We have 10 crystals that contain iodine and want one whose mean nearest-neighbour distance is 3.0273 Å, give or take 0.0300 Å. The mean nearest-neighbour distance is calculated with VASP at the r2SCAN level, one crystal at a time. Before we start, here is the mean atomic mass of each candidate, which is known in advance.

```
candidate    structure  mean atomic mass (u)
Rb3KSn2I12          P1                114.21
CsSnI3            Cmcm                126.46
K2CuPbI6         Fm-3m                111.03
ZnI2O6            P2_1                 46.13
CdCu2I4          I-42m                106.73
CsPbI3            Cmcm                144.16
RbICl2            R-3m                 70.82
Cs2Pb2I3Br3     Pmc2_1                130.06
Cd4Bi6ICl           C2                155.49
Li4IBr3          Pm-3m                 49.30
```

Earlier results for crystals that contain iodine show that those with a higher mean atomic mass mostly have a larger mean nearest-neighbour distance. We use this to guide our choice.

We begin with CdCu2I4, which gives a mean nearest-neighbour distance of 2.6492 Å.

That falls short of the target, so we choose a candidate with a higher mean atomic mass, namely CsPbI3 at 144.16 u. The calculation gives 3.3750 Å.

Using a linear estimate from the last two results, the target should lie at a mean atomic mass of about 126.23 u. The nearest candidate left is CsSnI3, at 126.46 u, which gives 3.3378 Å.

The result is above the target, so the next candidate should have a lower mean atomic mass. We choose K2CuPbI6, with 111.03 u, and get 3.0971 Å.

Here the search finishes, and it has not turned up the crystal we wanted. Based on our results and on the rule used to choose candidates, a mean atomic mass between 106.73 u and 111.03 u would be expected, but none of the candidates still untried has one. Of everything we computed, K2CuPbI6's value of 3.0971 Å was the closest.